Tuning YGaInN3 (C2/m) to a set band gap through the pressure

Question: at which pressure does the band gap of YGaInN3 (C2/m) reach 1.96 eV, within 0.02 eV? Calculations with HSE06@PBE in GPAW 26.7.0 answer it. Geometries were not relaxed here. They were taken from a relaxation with PBEsol. Runs are available only at 0, 3, 6 and 12 GPa.

Run 1 at 0 GPa gives 1.55 eV. First run: extreme setting, value too low. Remaining settings lie on one side. Run at 6 GPa gives 1.76 eV. The last two runs, joined by a straight line, point to about 11.7 GPa. The closest available setting is 12 GPa, which gives 1.96 eV. This is within the tolerance. The search ends.